At which strain along [0001] under uniaxial stress does the minimum direct gap of YAlO3 (R-3c) reach 4.77 eV, within 0.02 eV? We answered this with calculations using PBE in GPAW 26.7.0. The available runs are restricted to -3.6, -2.4, -1.2 and 0 %, and intermediate settings were not computed.

A first calculation at 0 % yields 5.12 eV. With the first run at an extreme setting giving too high a value, there was only one way to go, and -2.4 % was run next, giving 4.92 eV.

A linear estimate from the last two runs points to about -4.2 %. We used -3.6 %, as near to this as possible, and found 4.78 eV. That is close enough to the target, 4.77 eV, and the search stops here after three runs.